For ZrO2 (P4_2/nmc), the task is to find the pressure at which the transverse speed of sound comes to 3.519 km/s, give or take 0.030 km/s. The runs were done with PBEsol in VASP 6.6.1. One thing to be aware of is that the setting cannot be varied freely. Runs are possible at 0, 5, 10, 15 and 20 GPa and at no other values.

A first run at 20 GPa gives 4.197 km/s.

Starting at an extreme setting has a useful consequence here: the value was too high, so every remaining candidate lies on the same side. The next run used 15 GPa and returned 4.109 km/s.

Still not there, although the change went the right way. The next setting is 5 GPa, further on, and it gives 3.817 km/s.

From the last two runs, a linear estimate gives about -5.2 GPa. Taking the nearest available setting, 0 GPa, the result is 3.536 km/s.

This is close enough to the target of 3.519 km/s, and the search ends after four runs.